At which biaxial strain in the (100) plane does HfV2H4 (I4_1/a) attain a density of 8.066 g/cm³, within 0.020 g/cm³? PBE calculations in VASP 6.6.1 address this. Within this study, simulations are restricted to -2, -1, 0, +1 and +2 %.

The first run, at 0 %, gives 8.223 g/cm³.

Because stretching a crystal usually lowers its density, a result that is too high points to +2 % as the next setting. This run gives 8.066 g/cm³. The result agrees with the target of 8.066 g/cm³ within the tolerance, and the search is complete.